Exercise: screening crystals of space group R3 for a chosen volume per atom

Among 12 crystals of space group R3, which one has a volume per atom of 12.814 Å³, within 0.400 Å³? I find out with PBE calculations in the unnamed code, one crystal at a time.

I list the known mean atomic mass for each candidate here.

\begin{tabular}{lr}
\hline
candidate & mean atomic mass (u) \\
\hline
Na2TaNbS6 & 51.22 \\
AlGa3In4O12 & 44.37 \\
LuAl2GaO6 & 39.47 \\
Mg4Ti2SiGeO12 & 24.28 \\
Co3RuSi4 & 48.78 \\
TiNi4Si3 & 45.86 \\
Li7NbO6 & 16.96 \\
LiHf2FeO6 & 51.58 \\
Si7Ge & 33.65 \\
Li2TaNbS6 & 48.01 \\
LuScAlGaO6 & 41.26 \\
Ni4Si3Sn & 54.72 \\
\hline
\end{tabular}

Earlier results for crystals of space group R3 show that those with a higher mean atomic mass mostly have a larger volume per atom. I use this to choose the next candidate.

I begin the search with Co3RuSi4 and obtain 11.578 Å³. This is too low, so I take a crystal with a higher mean atomic mass next: LiHf2FeO6, whose mean atomic mass is 51.58 u. It gives 11.685 Å³. I need a higher value, so I go to a crystal with a higher mean atomic mass. For Ni4Si3Sn, with 54.72 u, I get 12.973 Å³. This is the crystal I was after, which ends the search.